Tuning Mn2TeSe (C222) to a wanted uniaxial stress by varying the strain along [001] under uniaxial stress

The question is at which strain along [001] under uniaxial stress the uniaxial stress of Mn2TeSe (C222) reaches 0.428 GPa, within 0.040 GPa. I answered it with PBEsol calculations in the unnamed code. The choice is limited to -2, -1, +1 and +2 %, so any answer has to be one of those.

I started at -2 %, which gives -0.368 GPa. At this point the result is too low. The physics helps here: more stretching needs more tensile stress. So +1 % is the sensible next step, and it returns 0.196 GPa. Fitting a straight line to the last two runs suggests +2.2 %. The closest setting on offer is +2 %, and the result is 0.402 GPa. That is within the tolerance, so the search stops here.